Targeting a given formation energy within crystals of space group I-4m2

Target: a formation energy of -0.5740 eV/atom within 0.0400 eV/atom, among 10 crystals of space group I-4m2. Each candidate was calculated individually with PBE+D4 using CP2K 2026.2. The table below lists the volume per atom of each candidate as known from earlier calculations.

```
candidate   volume per atom (Å³)
In3SbAs2                    30.8
GaIn2As2P                   25.8
Al3SbAs2                    24.8
MgZn2Se3                    24.1
GaIn2SbAs2                  28.8
MgZn2S3                     20.6
MgZn2O3                     12.2
Zn8Te4Se3S                  25.2
Zn2HgSe2S                   23.8
In3SbP2                     28.7
```

For crystals of space group I-4m2, earlier results indicate that the formation energy tends to be higher when the volume per atom is larger. This was used to select the next candidate. The search starts with In3SbAs2, which gives -0.1082 eV/atom. This is above the target, so a crystal with a smaller volume per atom was chosen next: GaIn2As2P, whose volume per atom is 25.8 Å³. It gives -0.2202 eV/atom. Since the value exceeds the target, Zn2HgSe2S was taken next because of its smaller volume per atom of 23.8 Å³. The result is -0.5655 eV/atom. With this result within the tolerance, the search is complete. It required three runs.